## Workflow record: minimum direct gap of MgO (rock salt) controlled by thickness of a film with (001) faces

This search looked for the thickness of a film with (001) faces that brought the minimum direct gap of MgO (rock salt) to 4.30 eV, with a tolerance of 0.01 eV, using r2SCAN in VASP. The set of settings at which runs could be made was restricted to 6.3, 8.4, 10.5 and 12.6 Å.

Starting at 8.4 Å, the calculated value was 4.25 eV. The value was below the target. Since one run gave no direction, a second run followed at 10.5 Å, giving 4.30 eV. This value was accepted as within the tolerance, which ended the search.